Using PBEsol in VASP, we calculate the work function of 11 films with (0001) faces, one at a time, until we find one at 3.7 eV within 0.1 eV. From earlier calculations, we already know the mean nearest-neighbour distance of each candidate. The table below lists these values.

```
candidate	crystal structure	film	mean nearest-neighbour distance (Å)
LaAl3(0001)	–	9 Å, Al at the surface	2.853
CuRu(0001)	–	8 Å, Ru at the surface	2.523
Lu(0001)	hcp	10.7 Å	3.307
Ni(0001)	–	10 Å, Ni at the surface	2.432
CrSi2(0001)	P6_222	12.6 Å	2.396
AlAg(0001)	–	10 Å, Al at the surface	2.802
Ce2SO2(0001)	–	12 Å, S at the surface	2.483
Mg(0001)	hcp	7.7 Å	3.180
TlMo3Se3(0001)	P6_3/m	6.7 Å	2.644
TaSiGe(0001)	P3_212	4.4 Å	2.547
Sc(0001)	hcp	15.3 Å	3.132
```

When choosing among films with (0001) faces, it helps that a larger mean nearest-neighbour distance has mostly gone with a smaller work function in earlier results for such crystals. We let this guide the search. First up is TlMo3Se3(0001). Its work function is 4.3 eV. We are too high, which points to a crystal with a larger mean nearest-neighbour distance. With 2.853 Å, LaAl3(0001) fits, and it gives 3.3 eV. A straight line through the last two results puts the target at a mean nearest-neighbour distance of about 2.769 Å. Of the candidates left, AlAg(0001) comes nearest (2.802 Å), and it gives 4.2 eV. At this point the search has run out of candidates. Based on what we have computed and on the rule we followed, a crystal with a mean nearest-neighbour distance between 2.802 Å and 2.853 Å is what we need, yet no untried candidate has one. Of everything computed in three runs, LaAl3(0001) came closest with 3.3 eV.